The ionisation energy of GaS (R-3m) is to be brought to 6.12 eV, within 0.03 eV. The required number of layers is found by runs with PBE+D3(BJ), done in GPAW 26.7.0 with local orbitals. No settings other than 1, 2, 3 and 4 layers can be used for the runs.

At 2 layers, a first value of 5.80 eV is obtained.

This result is too low. To find the direction, a second run is needed. At 4 layers, it gives 5.57 eV.

The wrong way was taken. The search turns back, to 1 layer. There, 6.11 eV is found.

With this, the tolerance is met after three runs. No further runs are made.